**Finding the biaxial strain in the (100) plane that gives GeSn3O8 (Immm) a chosen density**

The task is to find the biaxial strain in the (100) plane at which GeSn3O8 (Immm) has a density of 6.662 g/cm³, to within 0.009 g/cm³. The calculations use r2SCAN in VASP. Only the following settings are available for runs: 0, +0.5, +1 and +1.5 %.

The first run, at 0 %, gives 6.734 g/cm³. Here stretching a crystal usually lowers its density. With the value so far too high, that places the next run at +0.5 %, and the result there is 6.689 g/cm³. A straight line through the last two runs reaches the target at about +0.80 %. The nearest available setting is +1 %, which gives 6.644 g/cm³. We are left with two neighbouring settings, +0.5 % and +1 %, whose results bracket the target of 6.662 g/cm³ without either falling within the tolerance. The closer result belongs to +1 %: 6.644 g/cm³. A straight line through both results meets the target at about +0.80 %.